### A search among crystals that contain germanium for a given band gap: progress report

Which of the 12 crystals that contain germanium reaches a band gap of 4.0 eV, within 0.2 eV? We answer this by calculating candidates one at a time with mBJ in VASP. The crystal structures were relaxed beforehand with PBE, a different method from the one used for these values.

The following table lists the mean atomic mass of each candidate, known before the search.

```
candidate    structure  mean atomic mass (u)
Hf2TiGeO8           P1                 50.46
Ge2CO6            C222                 28.14
SiGeSn2O8         C2/m                 38.84
ZrTiGe2O6         Amm2                 38.03
Si3GeO8            P-4                 23.74
SiGe3O8             P2                 31.16
GeSb2Te3Se        Imm2                111.13
GeSe               R3m                 75.80
GeTe               R3m                100.11
RuGe             P2_13                 86.85
GeTe         rock salt                100.11
HfSiGe2N4O2         P1                 43.99
```

Earlier results for crystals that contain germanium show that those with a higher mean atomic mass mostly have a smaller band gap. We use this to guide the choice of candidates.

1. We started with GeTe (R3m), which gives 0.7 eV.
2. Too low. We therefore moved to a lower mean atomic mass and took Hf2TiGeO8, with 50.46 u. It yields 4.1 eV.

This crystal meets the target within the tolerance, so no further candidates were needed after two runs.